For GaIn3Se4 (P3m1), the strain along [11-20] under uniaxial stress is sought at which the minimum direct gap equals 1.741 eV within a tolerance of 0.009 eV. The calculations are done with PBE0@PBE in GPAW 26.7.0. The crystal structures had been relaxed with r2SCAN+D3(BJ) before these calculations. Calculations can be carried out only at the following settings: -2.4, -1.6, -0.8 and 0 %.

A first run is made at 0 %. It gives 1.681 eV. The first run, at the extreme setting, gave a value that was too low, which leaves only one direction open. The run at -0.8 % comes next and yields 1.746 eV. The target is thus met within the tolerance, and the search concludes after two runs.